### Band gap among crystals that contain oxygen

We search 15 crystals that contain oxygen for a band gap of 5.940 eV, within 0.200 eV. The calculations use r2SCAN+rVV10 in VASP. One candidate is done at a time. The atomic positions and cells were relaxed with PBE before this step.

Known beforehand: the mean atomic mass of every candidate.

| candidate | structure | mean atomic mass (u) |
|---|---|---|
| LaY2ScO6 | R3 | 46 |
| MgZnSn2O4 | Pmmm | 49 |
| BaSrHfTaO6 | F-43m | 68 |
| HfSi3O8 | C2 | 33 |
| Zr2SiGeO8 | Cmm2 | 34 |
| GeSn3O8 | Cmmm | 46 |
| ZrTi3S6O2 | Amm2 | 38 |
| AlIn3O6 | R3 | 47 |
| LiTaO3 | R3c | 47 |
| Re2MoO9 | Cmmm | 51 |
| SiO2 | P6_222 | 20 |
| Cu2H2SO | Pm | 30 |
| Ba3ZrPb2O9 | P4/mmm | 71 |
| Sc2ZrPbO6 | Pmn2_1 | 48 |
| HfSO5 | Pnma | 42 |

In crystals that contain oxygen, the band gap is mostly smaller where the mean atomic mass is higher. Earlier results show this, and we use it to choose.

Start with LaY2ScO6. Result: 4.707 eV. The last result is too low. So a crystal with a lower mean atomic mass is next: ZrTi3S6O2, with 38 u. It gives 0.338 eV. For ZrTi3S6O2 the value went the wrong way. The rule of thumb failed here. The mean atomic mass is not the only factor. The search continues. Since the result is too low, the next candidate has a lower mean atomic mass. This is Cu2H2SO, with 30 u. Its result: 0.238 eV. Cu2H2SO breaks the rule of thumb. Its result lies further from the target. Other factors besides the mean atomic mass matter. The search continues. Since the result is too low, the next candidate has a lower mean atomic mass. This is SiO2, with 20 u. Its result: 5.933 eV. The result is within the tolerance. The search ends with this crystal.